Target: a density of 7.953 g/cm³ ± 0.030 g/cm³ for AlNi2Ag (F-43m). Runs with optB88-vdW in VASP vary the pressure until the target is met. Runs are possible only at 0, 3, 6 and 12 GPa.

We start at 3 GPa and get 8.110 g/cm³. Because pressure raises the density, a value that is too high calls for a step toward 0 GPa. That run yields 7.955 g/cm³. The result is close enough to the target of 7.953 g/cm³. The search stops here.